To find an ionisation energy of 5.65 eV within 0.06 eV among 13 films with (11-20) faces, we calculated the candidates one at a time with PBE in VASP 6.6.1. Here is the band gap for each candidate, taken from earlier calculations.

```
candidate         crystal structure    film  band gap (eV)
HgZnTe2(11-20)                 P3m1   9.0 Å           1.20
ScCuTe2(11-20)                 P3m1   8.5 Å           1.00
Cd4SeS3(11-20)                 P3m1   8.5 Å           1.76
MgZn2O3(11-20)                 P3m1   9.8 Å           1.58
LiMgH3(11-20)                   R3c   9.9 Å           3.04
Li2WGeO6(11-20)                 R-3  10.1 Å           2.15
CdGeN2(11-20)                   R3m   5.0 Å           0.36
Si6SnC(11-20)                   R3m   3.8 Å           0.18
TiHgN2(11-20)                  P3m1   3.4 Å           1.59
Al2SbAs(11-20)                  R3m  12.7 Å           0.74
HfAlN2F(11-20)                P-6m2   6.6 Å           0.22
Zn4CdTeS4(11-20)                R3m   8.0 Å           1.71
InBPN(11-20)                    R3m   6.8 Å           0.55
```

In earlier results for films with (11-20) faces, the ones with a larger band gap have mostly had a higher ionisation energy too. We use this to pick the next candidate.

We start with CdGeN2(11-20), which gives 5.25 eV.

Too low. We move to a larger band gap and try ScCuTe2(11-20) (1.00 eV), which gives 4.94 eV.

With ScCuTe2(11-20), the result moved away from the target instead of toward it. The band gap isn't all that counts, so we go on with the search. Since that is too low, we pick Li2WGeO6(11-20), whose band gap is larger at 2.15 eV. Its result is 6.56 eV.

A straight line through the last two results puts the target at a band gap of about 1.50 eV. Of the crystals left, MgZn2O3(11-20) comes nearest (1.58 eV) and gives 5.63 eV.

So this is the crystal we were looking for.